Control of the band gap of Zn2CdHgTe4 (Cm) by the biaxial strain in the (001) plane

The band gap of Zn2CdHgTe4 (Cm) should reach 0.861 eV, within 0.002 eV. The biaxial strain in the (001) plane needed for this is found from r2SCAN calculations in GPAW 26.7.0. Calculations are available only at the following settings: -1, -0.5, 0, +0.5 and +1 %.

The search begins at -1 %, with a result of 0.867 eV.

A value that is too high at an extreme setting leaves one direction open. The search moves to -0.5 %, which gives 0.861 eV. With this value inside the tolerance, the search is complete after two runs.